Search log for SiO2 (P6_222): which biaxial strain in the (10-10) plane gives a volume per atom of 13.97 Å³, with a tolerance of 0.03 Å³? Each point is a PBE calculation in Quantum ESPRESSO. Runs can be done at -2, -1, 0, +1 and +2 % only.

At -1 %, the first calculation returns 13.83 Å³. Because stretching a crystal usually gives it more volume, a value that is too low means stepping toward 0 %. Result: 13.97 Å³. Close enough to 13.97 Å³. Done after two runs.